Finding the biaxial strain in the (0001) plane that gives BN (wurtzite) a chosen density

For BN (wurtzite), the density should reach 3.432 g/cm³, within 0.005 g/cm³. The biaxial strain in the (0001) plane needed is found with MACE-MPA-0 in MACE. The choice is limited to 0, +0.5, +1 and +1.5 %, since runs are possible only there.

The search starts at 0 %, which gives 3.521 g/cm³. The value so far is too high. Since stretching a crystal usually lowers its density, the next setting is +0.5 %, which gives 3.490 g/cm³. A straight line through the last two runs reaches the target at about +1.44 %. The nearest available setting, +1.5 %, gives 3.429 g/cm³. This is within the tolerance, so the search ends after three runs.